### Searching crystals that contain oxygen for a target density of states near the Fermi level

Among 9 crystals that contain oxygen, one with a density of states near the Fermi level of 0.628 states/eV per atom is sought. The tolerance is 0.009 states/eV per atom. Candidates are calculated one after the other with AM05 in VASP. Before these calculations, the structures had been relaxed with LDA. Known values of the mean atomic mass for the candidates are these.

\begin{tabular}{lrr}
\hline
candidate & structure & mean atomic mass (u) \\
\hline
La2TiMnO6 & Fm-3m & 48 \\
La2MnFeO6 & Fm-3m & 48 \\
GaBiTeO2 & I4mm & 88 \\
InBiTeO2 & I4mm & 97 \\
La2AlFeO6 & P4/mmm & 46 \\
AlBiTeO2 & I4mm & 79 \\
ZrNbO4 & P-4m2 & 41 \\
La2MnRuO6 & Fm-3m & 53 \\
La2ScFeO6 & P4/mmm & 47 \\
\hline
\end{tabular}

Earlier results cover crystals that contain oxygen. In them, a lower density of states near the Fermi level usually accompanies a higher mean atomic mass. That trend guides which candidate comes next.

La2MnRuO6 is calculated first. Its density of states near the Fermi level is 0.296 states/eV per atom.

The result is too low. Next comes ZrNbO4, with a lower mean atomic mass of 41 u. Its value is 0.632 states/eV per atom.

The match is found. The search ends here, after two runs.